### Search over pressure for a wanted mean nearest-neighbour distance of Rh (fcc)

The aim of this search is to find the pressure at which the mean nearest-neighbour distance of Rh (fcc) reaches 2.708 Å, within 0.001 Å. Each setting is checked by a calculation with optB88-vdW in VASP 6.6.1. The available settings are 0, 2, 4, 6 and 8 GPa, and runs at any other setting are not possible.

Starting at 6 GPa, the workflow obtains 2.688 Å. The latest result is too low. The next setting is taken from the side indicated by the fact that pressure usually brings the atoms closer together, so the search proceeds to 4 GPa, where the value is 2.694 Å. Drawing a straight line through the two most recent results puts the target near -0.7 GPa, so the next run uses the closest available setting, 0 GPa, and obtains 2.708 Å. Since the result falls inside the tolerance, the search is complete after three runs.